## Search over biaxial strain in the (001) plane for a target mean nearest-neighbour distance of Mo (bcc)

Calculations with PW91 in VASP were used to find at which biaxial strain in the (001) plane the mean nearest-neighbour distance of Mo (bcc) came to 2.7305 Å, within 0.0020 Å. The settings open to the runs were limited to -1.6, -0.8, 0, +0.8 and +1.6 %.

The first calculation was done at 0 % and gave 2.7412 Å. The value so far was too high. Since stretching a crystal usually moves its atoms apart, the next run used -1.6 %, which gave 2.7224 Å. A linear estimate from the last two runs put the target at about -0.91 %, so the next run was at -0.8 %, the closest setting available. It gave 2.7314 Å. That value was close enough to 2.7305 Å, and the search stopped there, having taken three runs.